Matching a chosen density within crystals that contain selenium

Which of these 12 crystals that contain selenium comes to a density of 6.8 g/cm³ within 0.1 g/cm³? Candidates are taken one at a time, with r2SCAN+D3(BJ)-ATM calculations in the unnamed plane-wave code. The mean atomic mass is available for all the candidates, as follows.

```
candidate	mean atomic mass (u)
Zn2SeS (P3m1)	60
Ga5In3Te2Se2S4 (P3m1)	77
HfTaSe4 (P2/m)	113
InCuSe2 (I-42d)	84
Ga3InTe2Se2 (P3m1)	92
NbMoSe4 (Cm)	84
GaCuSeS (Cc)	61
TaNbSe5 (P1)	96
Mg3Zn2CdSe3S3 (P31m)	54
In2SeS (P3m1)	85
HfSe2 (P2_1/c)	112
LaLuSe3 (Pnma)	110
```

Earlier results for crystals that contain selenium show that those with a higher mean atomic mass mostly have a higher density, which guides the choice here.

1. Starting with GaCuSeS: 5.1 g/cm³.
2. The value falls short, so we pick InCuSe2, with a higher mean atomic mass of 84 u. Result: 5.8 g/cm³.
3. Below target, hence a candidate with a higher mean atomic mass: TaNbSe5, with 96 u, giving 6.0 g/cm³.
4. That is too low, so a crystal with a higher mean atomic mass is next: LaLuSe3, whose mean atomic mass is 110 u. It gives 6.7 g/cm³.

This crystal meets the target of 6.8 g/cm³, so no further candidates need checking.